## Finding a crystal with a given density among crystals that contain germanium

We searched 9 crystals that contain germanium for one with a density of 5.96 g/cm³, within 0.07 g/cm³. Each candidate was calculated in turn with PBE+D3(BJ) in CP2K.

The known mean atomic mass of every candidate is listed below.

<table>
<tr><th>candidate</th><th>structure</th><th>mean atomic mass (u)</th></tr>
<tr><td>In2Ge2O7</td><td>C2/m</td><td>44.26</td></tr>
<tr><td>CdAg2GeSe4</td><td>Aem2</td><td>89.58</td></tr>
<tr><td>GeSn3C2</td><td>P3m1</td><td>75.46</td></tr>
<tr><td>CuAg5Ge2</td><td>Pm</td><td>93.52</td></tr>
<tr><td>SrCaGe2O6</td><td>P4/mmm</td><td>36.90</td></tr>
<tr><td>Ge2SeS3</td><td>P3m1</td><td>53.40</td></tr>
<tr><td>GeSn2C</td><td>P-4m2</td><td>80.52</td></tr>
<tr><td>Si5GeSnC5</td><td>Pm</td><td>32.65</td></tr>
<tr><td>GeO2</td><td>rutile</td><td>34.88</td></tr>
</table>

The choice of candidates followed a trend from earlier results for crystals that contain germanium. In these, the mean atomic mass and the density mostly rise together.

In2Ge2O7 was calculated first. It gives 5.48 g/cm³.

The result falls short of the target. Ge2SeS3, with its higher mean atomic mass of 53.40 u, gives 4.42 g/cm³.

The result for Ge2SeS3 moved away from the target, against the rule of thumb. The mean atomic mass is not all that counts. To raise the result, we chose GeSn2C, whose mean atomic mass is higher (80.52 u). This gives 6.00 g/cm³.

Its value matches 5.96 g/cm³ within the tolerance, so this crystal is the one we looked for.